### Locating the pressure at which Be (hcp) attains a given basal-plane Drude plasma energy

Calculations with LDA in Elk are used to locate the pressure at which the basal-plane Drude plasma energy of Be (hcp) reaches 6.11 eV to within 0.01 eV. The crystal structures had been relaxed with PBEsol before these calculations. Runs are limited to 0, 2.5, 5 and 10 GPa, and no intermediate settings are available.

A first calculation is made at 0 GPa and gives 6.02 eV. At the extreme setting used first, the value was too low. Settings on one side are therefore the only ones left, and 2.5 GPa was tried next. It gave 6.07 eV. A linear estimate from the last two results places the target near 4.5 GPa. We therefore run at 5 GPa, the closest available setting, and obtain 6.11 eV. The deviation from the target is now within the tolerance. In all, three runs were made.